The target is a minimum optical phonon frequency of 119 cm⁻¹ for ZnNiSn2 (P-3m1), within 1 cm⁻¹, and the setting to find is the biaxial strain in the (0001) plane. The runs used PBE in VASP. The available settings for runs are -3, -2, -1 and 0 %, and no others.

I started at 0 %, which gives 112 cm⁻¹.

With the first run at the limit of the range giving a value that was too low, every remaining setting lies on one side of it. Next in line was -1 %, which gave 116 cm⁻¹.

The last two runs give a linear estimate of about -1.8 %. The next run is at -2 %, the nearest setting, and gives 120 cm⁻¹.

So the setting is -2 %: it gives 120 cm⁻¹, close enough to 119 cm⁻¹.